## Screening films with (10-10) faces for a target surface energy

We have 10 films with (10-10) faces. We want one with a surface energy of 3.875 J/m², give or take 0.100 J/m². Each candidate is calculated in turn, using PBEsol in GPAW.

From earlier calculations, we have the following values of mean nearest-neighbour distance.

| candidate | crystal structure | film | mean nearest-neighbour distance (Å) |
|---|---|---|---|
| ZrTa2C3(10-10) | P-3m1 | 5.5 Å | 2.0397 |
| Li3P(10-10) | P6_3/mmc | 10.9 Å | 2.3590 |
| AlN(10-10) | wurtzite | 8.1 Å | 1.8288 |
| Ta2C(10-10) | CdI2 type | 5.4 Å | 2.1128 |
| CoPd(10-10) | NiAs type | 4.6 Å | 2.4510 |
| Li5Mg(10-10) | P-62m | 18.3 Å | 3.0069 |
| MgTe(10-10) | wurtzite | 4.0 Å | 2.7196 |
| Hf2S(10-10) | P6_3/mmc | 11.6 Å | 2.5602 |
| CdSe(10-10) | wurtzite | 7.5 Å | 2.5639 |
| Al2Cu(10-10) | CdI2 type | 4.9 Å | 2.4330 |

For films with (10-10) faces, past results show a trend. When the mean nearest-neighbour distance is larger, the surface energy is mostly lower. We let this guide the search. We begin with Li5Mg(10-10). Its calculated surface energy is 0.549 J/m². To bring the value up, the next candidate has a smaller mean nearest-neighbour distance: Ta2C(10-10) (2.1128 Å). The result is 3.842 J/m². We have found the crystal we were looking for. The search is over.